The task is to find, among 13 point defects in crystals that contain magnesium, a crystal whose substitution energy is 3.6 eV, within 0.2 eV. Each candidate is calculated in turn with PBEsol as implemented in Quantum ESPRESSO.

Values of the distance to the site's neighbours are already available for all candidates from earlier calculations and are summarized in the following table.

| candidate | crystal structure | defect | mean distance to neighbours (Å) |
|---|---|---|---|
| MgGePb2N4 | I-4 | In-doped, cell of 32 atoms | 2.153 |
| Rb2MgF4 | I4/mmm | Na-doped, cell of 35 atoms | 2.241 |
| MgNi | CsCl type | Au-doped, cell of 32 atoms | 2.682 |
| MgPd5P | P4/mmm | Cu-doped, cell of 28 atoms | 2.745 |
| MgRh6P4 | P-6m2 | As-doped, cell of 33 atoms | 2.507 |
| LaMgNi4 | F-43m | Cd-doped, cell of 24 atoms | 2.959 |
| Mg2TiO4 | Imma | N-doped, cell of 28 atoms | 2.074 |
| MgCuSn | half-Heusler | Al-doped, cell of 24 atoms | 2.577 |
| MgRuSn4 | I4/mcm | Pt-doped, cell of 24 atoms | 2.884 |
| MgZn2O3 | P3m1 | F-doped, cell of 24 atoms | 2.154 |
| Mg3AlPt2 | Fd-3m | Au-doped, cell of 24 atoms | 2.842 |
| Mg3ZnO4 | Pm-3m | Ag-doped, cell of 32 atoms | 2.253 |
| MgAlInO4 | R3m | Sn-doped, cell of 28 atoms | 2.064 |

In point defects in crystals that contain magnesium, as earlier results show, those with a larger distance to the site's neighbours mostly have a lower substitution energy. The search is directed accordingly.

A first calculation for Na-doped Rb2MgF4 yields 5.8 eV.

The result lies above the target. Moving to a larger distance to the site's neighbours, we calculate Al-doped MgCuSn (distance to the site's neighbours 2.577 Å) and find 0.3 eV.

The value falls short of the target, so we turn to a smaller distance to the site's neighbours and calculate Ag-doped Mg3ZnO4 (2.253 Å), which yields 3.5 eV.

This crystal is therefore the one that was sought, and the search ends after three runs.